Calculations with PBEsol in Quantum ESPRESSO are used to track down the biaxial strain in the (001) plane at which the density of K2HfF6 (C2/c) comes to 4.82 g/cm³, allowing a margin of 0.01 g/cm³. Because runs can only be performed at -1, 0, +1 and +2 %, the question comes down to choosing among these settings.

At 0 %, the opening run comes out at 4.84 g/cm³.

It is known that stretching a crystal usually lowers its density. Since the value found so far is too high, the search shifts accordingly to +2 %, where the result is 4.72 g/cm³.

The target lies between the results at 0 % and +2 %, so the next run is made at +1 %, which falls between the two. It gives 4.78 g/cm³.

No available setting delivers the target of 4.82 g/cm³ within the tolerance. It lies between the results of the neighbouring settings 0 % and +1 %, of which 0 % is closer at 4.84 g/cm³. Drawing a straight line between those two results suggests the target would be met at around +0.3 %.